The question is which of 12 crystals that contain phosphorus comes within 4.00 GPa of a Young's modulus of 140.97 GPa. Calculations with SevenNet-0 in SevenNet check one candidate at a time.

Earlier calculations supply the formation energies listed here for all candidates.

| candidate | structure | formation energy (eV/atom) |
|---|---|---|
| Ga5Sb2As2P | R3m | -0.2478 |
| AlGa2SbP2 | P3m1 | -0.3377 |
| AlGa2P3 | I-4m2 | -0.5012 |
| In2AsP | R3m | -0.2177 |
| Ga5SbP2N2 | R3m | -0.0933 |
| Ga5As4P | Imm2 | -0.3631 |
| GaB3P4 | P-43m | -0.2825 |
| Ta5P6 | P6_3/mcm | -0.8155 |
| In2SbP | R3m | -0.1211 |
| Al3BAs2P2 | Pm | -0.3308 |
| TaNbMoP3 | R3 | -0.8242 |
| Ga5Sb2AsP2 | Cm | -0.2642 |

Among crystals that contain phosphorus, earlier results show that a higher formation energy mostly goes with a lower Young's modulus. This guides the choice. The first calculation treats AlGa2P3 and yields 75.87 GPa. The result stays under the target. The next candidate, TaNbMoP3, has a lower formation energy (-0.8242 eV/atom) and gives 192.05 GPa. The result exceeds the target. We move to a higher formation energy and pick Ta5P6 (-0.8155 eV/atom), which gives 87.55 GPa. The search ends without a match. The results so far and the search rule place the wanted crystal at a formation energy between -0.8242 eV/atom and -0.8155 eV/atom, but no untried candidate falls in that range. The closest result is that of TaNbMoP3, at 192.05 GPa.